# A search through sheets that contain zirconium for a given ionisation energy

This search aims to find which of 9 sheets that contain zirconium reaches an ionisation energy of 6.527 eV, to within 0.040 eV. The calculations use rev-vdW-DF2 in VASP, one crystal after another. Previous calculations supply the starting point here, namely the mean nearest-neighbour distance of each candidate:

```
candidate             form  mean nearest-neighbour distance (Å)
ZrHf4S10          2 layers                               2.5424
ZrHfS4            2 layers                               2.5462
ZrSe3         single layer                               2.5675
Zr2Se3S       single layer                               2.6255
Zr2HfTiSe8    single layer                               2.6326
ZrTi2Sn2Se10  single layer                               2.6169
ZrSnS4            2 layers                               2.5656
ZrHf2Se6          2 layers                               2.6752
ZrHf4Se10         2 layers                               2.6728
```

For sheets that contain zirconium, previous calculations show that those with a larger mean nearest-neighbour distance usually have a lower ionisation energy, and the search makes use of this trend.

For ZrHf2Se6, the first crystal tried, the result is 5.677 eV.

The value lies below the target. A smaller mean nearest-neighbour distance is needed, and ZrSe3, with 2.5675 Å, gives 5.443 eV.

Against expectation, ZrSe3 takes the value away from the target. The mean nearest-neighbour distance alone cannot decide the matter, and the search goes on. Being too low, the result points towards a smaller mean nearest-neighbour distance, so ZrHf4S10 is tried next. Its mean nearest-neighbour distance is 2.5424 Å, and it yields 6.500 eV.

That falls inside the tolerance, so this is the crystal the search set out to find.